# A target effective electron mass among crystals of space group Cm that contain sulfur

The question is which of 8 crystals of space group Cm that contain sulfur has an effective electron mass of 0.34 mₑ, within 0.01 mₑ. The effective electron mass is calculated with PBEsol in GPAW 26.7.0, one candidate at a time.

Each candidate has a known band gap from previous calculations. The table shows these values.

| candidate | band gap (eV) |
|---|---|
| Mg3Pb3Se2S4 | 0.844 |
| Zn3Al3As2PS3 | 1.420 |
| Mg2Cd6TeSe4S3 | 0.971 |
| Zn3Cd3Te5S | 0.597 |
| Ge3Te2S | 0.433 |
| Mg5PbSe3S3 | 1.984 |
| ZnCd4Se4S | 0.596 |
| Al2Ga2Se5S | 0.740 |

Candidates are chosen with one trend in mind. In earlier results for crystals of space group Cm that contain sulfur, those with a larger band gap mostly show a larger effective electron mass.

For Ge3Te2S, the first candidate, the effective electron mass is 0.18 mₑ. This lies below the target. Next is Zn3Al3As2PS3, whose band gap is larger, at 1.420 eV. Its result is 0.18 mₑ. The last result is too low. A larger band gap should help, so Mg5PbSe3S3 (1.984 eV) is calculated. It gives 0.34 mₑ. The result is within the tolerance of the target. This crystal is the answer, found after three runs.